Our target is a Fermi velocity of 7.194 ×10⁵ m/s for NbW (Cmmm), with a tolerance of 0.040 ×10⁵ m/s. The quantity to vary is the pressure. Calculations are done with revPBE in Elk 10.4.9. The geometries used here come from an earlier relaxation with PBE. The allowed settings are 0, 3, 6, 9 and 12 GPa, and no others.

At 0 GPa, the calculation gives 7.000 ×10⁵ m/s. A first result below the target at the outermost setting leaves only one direction open. The search therefore turns to 3 GPa and finds 7.185 ×10⁵ m/s. The value matches the target within the tolerance. The search is complete after two runs.